## Finding the biaxial strain in the (0001) plane that gives MgCd2O3 (P-3m1) a chosen volume per atom

At which biaxial strain in the (0001) plane does the volume per atom of MgCd2O3 (P-3m1) reach 12.03 Å³, within 0.03 Å³? Calculations with MACE-MPA-0 in MACE answer this. The choice is limited to -2, -1, 0, +1 and +2 %, since runs are possible only there.

The first run, at 0 %, gives 12.26 Å³. So far the result is too high, and stretching a crystal usually gives it more volume. The search therefore continues with -2 %, giving 11.96 Å³. Between -2 % and 0 % the target must be crossed, so -1 % comes next. It gives 12.11 Å³. The target of 12.03 Å³ falls between the results for the adjacent settings -2 % and -1 %, and neither is within the tolerance. Interpolation gives about -1.5 %. Of the settings available, -2 % is closest, with 11.96 Å³.